Finding a crystal with the wanted formation energy among crystals of space group Pm

Out of 13 crystals of space group Pm, I wanted one whose formation energy came to −0.62 eV/atom within 0.03 eV/atom. I ran r2SCAN+D3(BJ) calculations in VASP, one candidate after another. Here is the mean atomic mass for each candidate, which was known beforehand.

```
candidate    mean atomic mass (u)
CdSn5O6                     66.83
GeSnSe3S                    76.72
NbW3Te6Se2                 130.66
Bi4SeS3Cl4                  96.07
ZrWSe2S2                    82.85
WMo3S8                      60.68
YTaSe3S3                    75.37
Li2C2SN2O                   14.25
GaIn3S4                     67.80
BiSbTe2Se                  132.98
Mo2Sn2Te5S3                 96.96
PtSnSe3S                    97.13
NbW3Se7S                   102.44
```

For crystals of space group Pm, a higher mean atomic mass had mostly gone with a higher formation energy in earlier results. I chose candidates with that in mind.

The first candidate was WMo3S8, and its formation energy came out as −0.85 eV/atom.

The result was below the target, so the next candidate needed a higher mean atomic mass. I chose ZrWSe2S2 (82.85 u), which gave −1.05 eV/atom.

The step to ZrWSe2S2 led away from the target, against expectation, so the mean atomic mass did not tell the whole story. The search continued. Since the value was too low, I went for NbW3Te6Se2, with a higher mean atomic mass of 130.66 u. It came out at −0.29 eV/atom.

The last two points, on a straight line, pointed to a mean atomic mass of about 109.90 u. Among the remaining crystals, NbW3Se7S with 102.44 u was closest. It gave −0.62 eV/atom.

Since that was close enough to −0.62 eV/atom, this crystal was the one sought.